**Matching a required band gap within a set of crystals of four elements**

Calculations with HSE06@PBE in GPAW were run on one candidate at a time to find which of 12 crystals of four elements had a band gap of 1.8 eV, within 0.2 eV. Before these calculations, the structures had been relaxed with PBE. Values of mean atomic mass, available in advance for all candidates, are listed here.

| candidate | mean atomic mass (u) |
|---|---|
| YTaPb2O6 (P4/mmm) | 78.0 |
| MgZnCd2Se4 (Pc) | 78.8 |
| Cs2KInF6 (Fm-3m) | 53.4 |
| KLaSn2O6 (Fm-3m) | 51.1 |
| Cs3Ta2NbO9 (P-3m1) | 66.5 |
| Mg4Zn4Te7Se (Pm) | 83.2 |
| K2HgSiSe4 (I-4) | 77.8 |
| Zn2Cd2TeSe3 (Pmm2) | 90.0 |
| RbKMg2F6 (Fm-3m) | 28.7 |
| MgZn3Sn2O8 (R-3m) | 41.8 |
| Ba2YTaO6 (Fm-3m) | 64.1 |
| MgCdGe2O6 (R3) | 37.8 |

Earlier results for crystals of four elements showed that those with a higher mean atomic mass mostly had a smaller band gap. This guided the choice of candidates. The search began with YTaPb2O6, whose band gap came out as 3.2 eV. Since the last result exceeded the target, Zn2Cd2TeSe3 was tried next, as its mean atomic mass of 90.0 u was higher. It gave 1.1 eV. A straight line through the last two results put the target at a mean atomic mass of about 86.0 u. Of the remaining candidates, Mg4Zn4Te7Se came nearest, with 83.2 u, and it gave 1.9 eV. This crystal was accepted as the one sought, which ended the search.